Which of the crystals that contain thallium has the wanted maximum zone-centre phonon frequency without LO shift

Which of 11 crystals that contain thallium has a maximum zone-centre phonon frequency without LO shift of 191.28 cm⁻¹, within 9.00 cm⁻¹? The maximum zone-centre phonon frequency without LO shift is calculated with r2SCAN in GPAW, one candidate at a time. The mean atomic mass of each candidate is known in advance, as the table shows:

| candidate | mean atomic mass (u) |
|---|---|
| AlTlCu2SeS3 (P1) | 66.7 |
| TlSbS2 (R-3m) | 97.6 |
| TlBiS2 (R-3m) | 119.4 |
| SrTl (CsCl type) | 146.0 |
| InTlTe2 (I4/mcm) | 143.6 |
| Lu3TlC (Pm-3m) | 148.3 |
| InTlSe2 (I4/mcm) | 119.3 |
| RbTlH2 (P4/mmm) | 73.0 |
| Li2TlCd (F-43m) | 82.7 |
| TlAsS2 (R-3m) | 85.9 |
| TlSe (I4/mcm) | 141.7 |

Earlier results for crystals that contain thallium show a pattern. Those with a higher mean atomic mass mostly have a lower maximum zone-centre phonon frequency without LO shift. That helps steer the search.

We start with InTlSe2. The calculation gives 233.42 cm⁻¹.

That is too high, so the next candidate should have a higher mean atomic mass. The choice is TlBiS2, whose mean atomic mass is 119.4 u. It gives 242.49 cm⁻¹.

Against expectation, the result for TlBiS2 drifts away from the target. So the mean atomic mass is only part of the picture. The search carries on. To bring the value down, the next candidate should have a higher mean atomic mass. The choice is TlSe, at 141.7 u, which gives 193.50 cm⁻¹.

This crystal matches 191.28 cm⁻¹ closely enough. The search is over.